Problem: which of 8 crystals that contain silicon has an effective electron mass of 0.310 mₑ, within 0.010 mₑ? The effective electron mass is calculated with SCAN in GPAW, one candidate at a time. Before these calculations, the structures were relaxed with PBE. For each candidate, the minimum direct gap is already available from previous calculations:

```
candidate  structure  minimum direct gap (eV)
SnSiO4         F-43m                     3.48
SiC           P6_3mc                     3.77
HfSiO4         F-43m                     5.31
SiGeO4         F-43m                     4.76
ZrSiO4         F-43m                     5.38
SiSnC2        P6_3mc                     2.35
HfSiO4          Cmmm                     2.40
SnSiO4        P6_3mc                     3.47
```

In earlier results for crystals that contain silicon, the minimum direct gap and the effective electron mass mostly rise together: a larger minimum direct gap, a larger effective electron mass. This trend guides the search among the candidates.

1. HfSiO4 (F-43m) is calculated first and gives 0.640 mₑ.
2. Too high. Next is a crystal with a smaller minimum direct gap, namely SiSnC2 (2.35 eV), which gives 0.311 mₑ.

The tolerance is met, and the search ends with this crystal.